## Setting the electron affinity of CaF2 (fluorite) through the thickness of a film with (110) faces

The goal is an electron affinity of 1.416 eV for CaF2 (fluorite), within 0.020 eV. We look for the thickness of a film with (110) faces that gives it. The runs use LDA in the unnamed code. Nothing between the listed points is computed. The available settings are 3.8, 9.4, 15.1 and 20.7 Å.

First try: 20.7 Å. That gives 1.064 eV. At the extreme setting used first, the computed value is too low. The remaining settings lie on a single side, and 15.1 Å is taken next. It gives 1.070 eV. The trend is right. We just need more of it, so we run at 9.4 Å. That gives 1.099 eV. The value improved but has not reached the target. So we continue to 3.8 Å, which gives 1.423 eV. That is close enough to the target. The search took four runs.